## Finding the biaxial strain in its plane that gives VSnS4 (single layer) a wanted work function

Question: what biaxial strain in its plane gives VSnS4 (single layer) a work function of 6.024 eV, within 0.006 eV? Runs at several settings with PBE in SIESTA 5.4.2 answer it. Possible runs are restricted to the settings -0.75, 0, +0.75 and +1.5 %.

At 0 % the result is 6.068 eV. That is higher than wanted, but from one run the direction is unclear. A run at -0.75 % gives 6.025 eV. This is within the tolerance, so the search stops here.